The volume per atom of LuOs2Si2 (I4/mmm) should come to 15.99 Å³ (tolerance 0.05 Å³). The biaxial strain in the (100) plane is varied, and each setting is calculated with PBEsol in VASP. Runs can be done only at -3, -1.5, 0, +1.5 and +3 %.

The first setting tried is +3 %, which gives 16.62 Å³. So far the value is too high. Known from physics: stretching a crystal usually gives it more volume. Next run uses +1.5 % and gives 16.37 Å³.

The step helped but fell short. Next is 0 %, with 16.11 Å³. Right direction, too short a step. The next run at -1.5 % gives 15.85 Å³. Neighbouring settings -1.5 % and 0 % bracket 15.99 Å³, and neither result is within the tolerance. So no setting is found. 0 % comes closest with 16.11 Å³. Interpolating linearly gives about -0.7 % for the target.

For reference, here is the full list of runs so far, oldest first.

```json
[
  {"strain (%)": 3, "volume per atom (Å³)": 16.62},
  {"strain (%)": 1.5, "volume per atom (Å³)": 16.37},
  {"strain (%)": 0, "volume per atom (Å³)": 16.11},
  {"strain (%)": -1.5, "volume per atom (Å³)": 15.85}
]
```